**A target band gap sought within crystals that contain aluminium**

Which of 13 crystals that contain aluminium has a band gap of 0.645 eV, to within 0.080 eV? Candidates are calculated one after another with MS2 in GPAW. The calculations start from structures that had already been relaxed at the PBE level. For all candidates, the mean atomic mass is available in advance, as shown below.

\begin{tabular}{lr}
\hline
candidate & mean atomic mass (u) \\
\hline
GaAlSb2 (P-4m2) & 85.1 \\
Al3As2P (P3m1) & 43.6 \\
Y2AlBN4 (Cm) & 34.0 \\
GaAlSb2 (Pmc2\_1) & 85.1 \\
GaAlSb2 (R3m) & 85.1 \\
AlGaBAs3 (P3m1) & 55.4 \\
Al3BAs2P2 (Pmm2) & 37.9 \\
YAlN2 (R3m) & 36.0 \\
Al5SbP4 (Imm2) & 38.1 \\
Al2Pb (Immm) & 87.1 \\
Al3InP4 (P-43m) & 40.0 \\
Al3InSbAs2P (Amm2) & 62.3 \\
AlPt (P2\_13) & 111.0 \\
\hline
\end{tabular}

The search is guided by earlier results for crystals that contain aluminium: in these, a higher mean atomic mass is mostly accompanied by a smaller band gap.

1. Calculated first, Y2AlBN4 gives a band gap of 1.910 eV.
2. With the value too high, GaAlSb2 (P-4m2) is chosen next for its higher mean atomic mass of 85.1 u. The calculation returns 0.672 eV.

This is close enough to the target of 0.645 eV, and the search concludes with this crystal after two runs.